The search covers 11 crystals of space group P-3m1, looking for a Young's modulus of 189.05 GPa within 7.00 GPa. I calculated the Young's modulus for one candidate at a time, with SevenNet-0 in SevenNet 0.13.0.

We already have the volume per atom of each candidate from previous calculations. They are:

```
candidate   volume per atom (Å³)
CoNi2Sn6                    20.6
MnFe3Co2                    10.8
Sc2GaN3                     10.8
MnFe2Ni9                    11.1
CuIr                        13.5
TiNb2O6                     10.2
Na2PtC2                     18.8
Sc2GaInO6                   12.6
ScHf2C3                     12.8
BaSr2Nb3O9                  13.9
LaAl2BiO6                   13.4
```

A helpful pattern from earlier work on crystals of space group P-3m1 is that those with a larger volume per atom mostly have a lower Young's modulus. We can use that to decide which candidate to try. The first candidate is MnFe2Ni9, and its Young's modulus comes out at 157.58 GPa. The value is too low. Going to a smaller volume per atom leads to TiNb2O6 at 10.2 Å³, which gives 186.63 GPa. This crystal is the answer, since its result is within the tolerance of the target.